### Finding a crystal with the right elastic constant C11 among crystals that contain silicon

We have 10 crystals that contain silicon, and we want the one whose elastic constant C11 comes to 121.29 GPa, give or take 10.00 GPa. Each candidate gets its own PET-MAD-S 1.6+D3(BJ) calculation in UPET. From earlier calculations, we already know the volume per atom of each candidate:

```
candidate,volume per atom (Å³)
HfSiSe (P4/nmm),18.008
TiSiC2 (R3m),11.540
SiPbP2 (R3m),26.564
Zr3Si3N8 (P-6),13.342
Zn3Si2GeN6 (P31m),10.662
Si3C3N8 (R-3m),6.778
ZrSiO4 (F-43m),23.098
TiSi4C5 (R3m),10.760
SiBPN4 (R3),11.650
Hf3Si3N8 (P-6),13.273
```

For crystals that contain silicon, earlier results suggest that a larger volume per atom mostly goes with a lower elastic constant C11. That tells us which candidate to try.

1. First up is TiSiC2, with an elastic constant C11 of 373.16 GPa.
2. The result exceeds the target. The next choice, ZrSiO4, has a larger volume per atom of 23.098 Å³ and gives 121.79 GPa.

That settles it: this is the crystal we were looking for, found after two runs.